Locating a target elastic constant C44 among crystals that contain palladium

Calculations with SevenNet-0 in SevenNet, one candidate at a time, are to find which of 11 crystals that contain palladium has an elastic constant C44 of 108.07 GPa within 3.00 GPa.

Earlier calculations give the formation energy of each candidate, as listed in the table below.

| candidate | structure | formation energy (eV/atom) |
|---|---|---|
| Co3Pd2 | I4/mmm | 0.033 |
| Sc2PdPtBi2 | R3m | −0.895 |
| CuPd | CsCl type | −0.132 |
| Pd3RuSi8 | Pm-3m | −0.340 |
| Co2PdSi6 | P-3m1 | −0.419 |
| LiY3Zn2Pd2 | R-3m | −0.423 |
| NiPdSiGe | Pmm2 | −0.343 |
| Mn2FePd9 | P4/mmm | −0.163 |
| InCu4Pd | F-43m | −0.094 |
| FePd | NiAs type | −0.059 |
| Co3Pd4Sn4 | P3m1 | −0.244 |

The choice is guided by earlier results for crystals that contain palladium, in which the elastic constant C44 is mostly higher where the formation energy is higher. The search starts with Pd3RuSi8, which gives 7.57 GPa. The result is too low, which points to a higher formation energy. The next candidate is therefore Co3Pd2, with a formation energy of 0.033 eV/atom, and it gives 108.80 GPa. With this value inside the tolerance, the search is complete after two runs.